# Biaxial strain in the (100) plane as a handle on the density of Ga2AsP (P-4m2)

For Ga2AsP (P-4m2), we want the biaxial strain in the (100) plane that gives a density of 4.742 g/cm³ within 0.005 g/cm³. Calculations with PBEsol in the unnamed plane-wave code settle this. Keep in mind that runs can be done only at -0.5, 0, +0.5 and +1 %.

At 0 %, the first result is 4.774 g/cm³. The current result is too high. We know that stretching a crystal usually lowers its density, so we move to +1 %, and the value there is 4.704 g/cm³. A straight line through the last two runs reaches the target at about +0.46 %. The nearest available setting is +0.5 %, which gives 4.739 g/cm³. This result is close enough to 4.742 g/cm³, so we stop here.